Searching among crystals of three elements for a crystal with a chosen effective hole mass

Which of 10 crystals of three elements has an effective hole mass of 1.372 mₑ, to within 0.050 mₑ? The effective hole mass is calculated for one candidate after another with PBEsol+D3 in GPAW. Before these calculations, all structures were relaxed with PBE+D3(BJ). Each candidate's band gap, taken from earlier calculations, appears in the following table.

```
candidate,structure,band gap (eV)
Al4Se3S,P3m1,1.14
In2SeS,P-3m1,0.42
BiSbI6,R3,2.07
SnPbI4,P2/m,1.78
LiAuI4,P2_1/c,0.40
AlBN2,P-3m1,2.10
GaInS2,R3m,0.84
GaIn2Se3,C2/m,0.74
InBiSe3,P2_1/m,0.31
Al8Se5S3,P3m1,1.11
```

In earlier results for crystals of three elements, band gap and effective hole mass mostly rise together: a larger band gap goes with a larger effective hole mass. This guides the choice.

A first calculation on In2SeS yields 0.146 mₑ.

The value lies below the target. A candidate with a larger band gap is needed. SnPbI4, at 1.78 eV, gives 0.672 mₑ.

Too low. Next is AlBN2, whose band gap of 2.10 eV is larger, with a result of 2.435 mₑ.

Joining the last two results by a straight line gives a band gap of about 1.91 eV. BiSbI6, with 2.07 eV, is nearest among those left and yields 1.373 mₑ.

That matches 1.372 mₑ closely enough, so the search stops after four runs.